Aim: find the biaxial strain in the (0001) plane at which InSb (wurtzite) has a maximum zone-centre phonon frequency without LO shift of 173 cm⁻¹, within 1 cm⁻¹, using r2SCAN in VASP 6.6.1. The only available settings are -2, -1, 0, +1 and +2 %.

At 0 %, the first run gives 176 cm⁻¹. This is above the target. With a single run the direction is unclear, so -1 % is tried next: 180 cm⁻¹. A straight line through the two latest runs hits the target at about +0.8 %. At +1 %, the nearest available setting, the result is 171 cm⁻¹. No setting meets the target 173 cm⁻¹. The neighbouring settings 0 % and +1 % bracket it without either result falling within tolerance, and +1 % comes closest with 171 cm⁻¹. Linear interpolation between them puts the target near +0.6 %.